**Finding the right minimum optical phonon frequency among crystals of space group R3**

The goal was to find, among 12 crystals of space group R3, a crystal with a minimum optical phonon frequency of 153.16 cm⁻¹, give or take 3.00 cm⁻¹. Candidates were calculated one by one with MACE-MPA-0+D3(BJ) in MACE 0.3.16.

Before the search, the mean atomic mass was on hand for all candidates:

| candidate | mean atomic mass (u) |
|---|---|
| MgHf2ZnO6 | 54.3 |
| Lu3GaO6 | 69.1 |
| AlIn3O6 | 46.7 |
| ScGa3O6 | 35.0 |
| Li2TiTeO6 | 28.5 |
| MgZnSn2O6 | 42.3 |
| ScAl2InO6 | 31.0 |
| YAl3O6 | 26.6 |
| Sc2AlGaO6 | 28.3 |
| Sc2AlInO6 | 32.8 |
| Li2TaPO6 | 32.2 |
| Li2HfTeO6 | 41.6 |

For crystals of space group R3, earlier results suggested that a higher mean atomic mass usually meant a lower minimum optical phonon frequency, so the search followed that lead.

First came Lu3GaO6, and its minimum optical phonon frequency turned out to be 116.60 cm⁻¹. Since the value was below the target, MgHf2ZnO6 was tried next, with a lower mean atomic mass of 54.3 u. The result was 114.85 cm⁻¹. With MgHf2ZnO6, the result drifted away from the target, showing that the mean atomic mass was not the whole story. The search carried on. Since the value was below the target, ScGa3O6 was tried next, with a lower mean atomic mass of 35.0 u. The result was 154.45 cm⁻¹. That was close enough to 153.16 cm⁻¹, so this crystal was the one the search had been looking for. It took three runs.